The question is at which number of layers the band gap of MoTeSe (R3m) reaches 0.78 eV, within 0.07 eV. I answer it with PBE+D3(BJ) calculations in VASP. My runs are limited to 1, 2, 3 and 4 layers.

My first setting was 3 layers, which gives 0.31 eV.

The value is below the target. With only one point I cannot tell which way to move, so I ran a second calculation at 1 layer, which gives 1.37 eV.

Since the target falls between the values at 1 layer and 3 layers, I chose 2 layers, which lies between them, and got 0.77 eV.

This value is acceptable, and I stopped the search.